# In search of the right share of Cl replaced by I: the formation energy of Cs2SnPbCl6 (P4/mmm)

Calculations with PBE, performed in VASP, are used to locate the share of Cl replaced by I at which Cs2SnPbCl6 (P4/mmm) has a formation energy of −1.0843 eV/atom, within 0.0200 eV/atom. Within this study, a crystal can be computed at 0, 16.7, 50, 83.3 and 100 % only.

An initial run is made at 83.3 %, and it gives −1.1336 eV/atom. The result is too low. To learn which way the value moves, a second calculation is made at 100 %, which returns −1.0924 eV/atom. This meets the target within the tolerance, and two runs were needed in all.